Determination of the share of Na replaced by Li at which NaNbN2 (R-3m) attains a specified mean nearest-neighbour distance

This entry determines, by calculations with MACE-MPA-0 in MACE 0.3.16, the share of Na replaced by Li that brings the mean nearest-neighbour distance of NaNbN2 (R-3m) to 2.1812 Å within 0.0030 Å. The available runs are limited to the settings 0, 25, 50, 75 and 100 %.

The initial run is made at 100 % and gives 2.1653 Å.
The search began at the end of the range. That first value was too low. So the remaining settings all lie on one side. Next comes 50 %, which gives 2.1991 Å.
Linear estimation from the last two runs suggests 76 %. Taking the nearest available setting, 75 %, one obtains 2.1791 Å.
The search concludes at 75 %, where the value of 2.1791 Å satisfies the target of 2.1812 Å, after three runs.